# Which of the crystals that contain nitrogen has the wanted effective electron mass

Among 10 crystals that contain nitrogen, find one with an effective electron mass of 2.309 mₑ to within 0.050 mₑ. Each candidate needs its own r2SCAN calculation in GPAW.

We start from known values. Earlier calculations give the minimum direct gap listed here for each candidate.

```
candidate          minimum direct gap (eV)
ScAlIn2N4 (Cm)                        1.83
SrCa3Zn2N4 (Amm2)                     1.20
InB2PN2 (P3m1)                        0.54
Sr2CrN3 (P-1)                         1.05
RbScZnN2 (P-4m2)                      2.28
CaZnIN (R3m)                          0.72
Mg3Zn3In4N8 (C2)                      0.30
ScIn3N4 (Pc)                          1.19
ZrSiN2O (Cc)                          3.80
Sc3AlN4 (C2/m)                        0.79
```

In crystals that contain nitrogen, minimum direct gap and effective electron mass mostly move together. Those with a larger minimum direct gap tend to have a larger effective electron mass. We choose with this in mind.

1. We begin with Sr2CrN3. It gives 1.458 mₑ.
2. Too low. The next candidate should have a larger minimum direct gap. We take RbScZnN2 (2.28 eV), which gives 0.304 mₑ.
3. So RbScZnN2 moved us away from the target. The rule of thumb fails here, and the minimum direct gap is not the whole story. The search goes on. A larger minimum direct gap should bring the value up. So we try ZrSiN2O, at 3.80 eV. The result is 2.278 mₑ.

So this crystal is the one sought. We stop here.